Crystals of space group I4/mmm that contain copper: looking for a chosen Fermi velocity

The aim is to find, among 13 crystals of space group I4/mmm that contain copper, one whose Fermi velocity is 10.3 ×10⁵ m/s to within 0.4 ×10⁵ m/s. Each candidate is calculated in turn with PBE, using VASP. From earlier calculations, the volume per atom is already known for every candidate:

```
candidate  volume per atom (Å³)
GaCu2                     13.18
TaAl2Cu                   15.60
Al3Cu                     15.20
Al2Cu                     14.70
Co3Cu                     11.17
Ni3Cu                     11.12
Co2NiCu                   11.17
CoCu2                     11.63
CaCu2                     18.59
Cu2Ir                     12.99
MgCu2                     14.38
Cu2Rh                     12.81
Cu2Pt                     13.22
```

Past results for crystals of space group I4/mmm that contain copper point the way: a larger volume per atom has mostly come with a higher Fermi velocity, and the choice follows from that. The first candidate is Al2Cu, and its Fermi velocity comes out as 11.5 ×10⁵ m/s. The result is too high, so the next volume per atom should be smaller. MgCu2 has 14.38 Å³. It gives 10.4 ×10⁵ m/s. That fits the target of 10.3 ×10⁵ m/s, so this crystal is the answer.